### The mean nearest-neighbour distance of SiGe2Sn (P-4m2) as a function of biaxial strain in the (001) plane

For SiGe2Sn (P-4m2) I wanted the biaxial strain in the (001) plane at which the mean nearest-neighbour distance reaches 2.478 Å, within 0.001 Å. I searched for it with PET-MAD-S 1.6 calculations in UPET 0.3.1. The settings are limited to -1, 0, +1 and +2 %, so any run has to use one of them.

I started at 0 %, which gave 2.487 Å.
At this point the result was too high. It is known that stretching a crystal usually moves its atoms apart, and that told me which side to search on. The next setting was -1 %, with a result of 2.478 Å.
Since this lies within the tolerance, no further runs were needed. The search took two runs in total.